### Looking through crystals of three elements for a set minimum direct gap

Here are 10 crystals of three elements. We want one whose minimum direct gap comes to 0.8 eV, within 0.2 eV. Candidates are calculated one after another with PBEsol in SIESTA. The geometries used here were relaxed in advance with r2SCAN. Before any calculation, the mean atomic mass of every candidate is at hand:

```json
[
  {"candidate": "TaCuN2 (R-3m)", "mean atomic mass (u)": 68.13},
  {"candidate": "ScInN2 (P3m1)", "mean atomic mass (u)": 46.95},
  {"candidate": "Al3B5N8 (P3m1)", "mean atomic mass (u)": 15.44},
  {"candidate": "TlSbO3 (R-3)", "mean atomic mass (u)": 74.83},
  {"candidate": "MgSiO3 (Imm2)", "mean atomic mass (u)": 20.08},
  {"candidate": "Sc4InN5 (I4/m)", "mean atomic mass (u)": 36.47},
  {"candidate": "Ga3AlN4 (Pm)", "mean atomic mass (u)": 36.52},
  {"candidate": "Ga6InN7 (R3m)", "mean atomic mass (u)": 45.09},
  {"candidate": "CaLa2Se4 (I-42d)", "mean atomic mass (u)": 90.54},
  {"candidate": "TaNbO5 (Cmmm)", "mean atomic mass (u)": 50.55}
]
```

Among crystals of three elements, a higher mean atomic mass usually goes with a smaller minimum direct gap. The search uses this as a guide.

1. The first calculation is for Ga3AlN4. It yields 2.5 eV.
2. The result is too high. The next pick is TaCuN2, with a higher mean atomic mass of 68.13 u. It returns 0.8 eV.

This crystal is the one the search was looking for.